Tuning the transverse strain of GdCo2Si2 (I4/mmm) through the strain along [001] under uniaxial stress

The question addressed by these MACE-MPA-0 calculations in MACE is at which strain along [001] under uniaxial stress the transverse strain of GdCo2Si2 (I4/mmm) equals 0.699 %, within a tolerance of 0.070 %. Runs can be performed at -2.4, -1.2, +1.2 and +2.4 %, and at no settings in between.

We start at +1.2 %, where the calculation yields −0.346 %. At this point the result is too low. It is known that a crystal that is stretched in one direction usually shrinks across it. This points the search toward −1.2 %, where the value is 0.363 %. A linear estimate from the last two results places the target near −2.3 %, so the next run is at −2.4 %, the closest available setting. It yields 0.727 %. That value is close enough to the target of 0.699 %, and no further runs are needed.